This example searches among 9 crystals that contain titanium. The goal is a maximum zone-centre phonon frequency without LO shift of 583 cm⁻¹, within 20 cm⁻¹. Each run calculates one candidate with MACE-MPA-0 in MACE. From earlier calculations, each candidate has a known mean nearest-neighbour distance. The table gives them.

| candidate | structure | mean nearest-neighbour distance (Å) |
|---|---|---|
| Hf2TiVO8 | P-42m | 1.93 |
| HfTi3Se8 | C2/m | 2.54 |
| TiAlIr2 | P4/mmm | 2.67 |
| TiFeNi3Pt3 | P-4m2 | 2.62 |
| Ca2TiRuO6 | I4/m | 2.06 |
| HfTi2VO8 | Imm2 | 1.93 |
| TiNbO4 | P2_1/c | 2.01 |
| TiTa2SiC2 | P-3m1 | 2.27 |
| LiTi2BiO6 | P4/mmm | 2.09 |

To choose, we look at earlier results for crystals that contain titanium. There, a lower maximum zone-centre phonon frequency without LO shift mostly goes with a larger mean nearest-neighbour distance.

We start with Hf2TiVO8. The result is 765 cm⁻¹.

The value exceeds the target. Next is LiTi2BiO6, with a larger mean nearest-neighbour distance, namely 2.09 Å. The calculation gives 785 cm⁻¹.

The value for LiTi2BiO6 went away from the target. The mean nearest-neighbour distance is clearly not the only factor. The search continues. We are too high. A crystal with a larger mean nearest-neighbour distance should help. TiTa2SiC2 has 2.27 Å and gives 579 cm⁻¹.

So this is the crystal we wanted. The search took three runs.